# Finding a crystal with a given volume per atom among crystals of space group R-3c

We have 8 crystals of space group R-3c. We want one with a volume per atom of 8.630 Å³, give or take 0.500 Å³. Each candidate is calculated separately with AM05 in SIESTA. We do know the mean atomic mass of every candidate. The table lists it:

\begin{tabular}{lr}
\hline
candidate & mean atomic mass (u) \\
\hline
TaAgO3 & 67.36 \\
VBO3 & 21.95 \\
ZnCO3 & 25.08 \\
LaNiO3 & 49.12 \\
Ga2Se3 & 75.27 \\
LaAlO3 & 42.78 \\
Sc2Se3 & 65.37 \\
Ti2O3 & 28.75 \\
\hline
\end{tabular}

Earlier results for crystals of space group R-3c show a trend. Those with a higher mean atomic mass mostly have a larger volume per atom. We use this to guide the choice. The search begins with ZnCO3. Its volume per atom is 9.386 Å³. That is too high. So we want a crystal whose mean atomic mass is lower. We take VBO3, with a mean atomic mass of 21.95 u. It gives 8.781 Å³. This is close enough to 8.630 Å³. So this crystal is the one we wanted.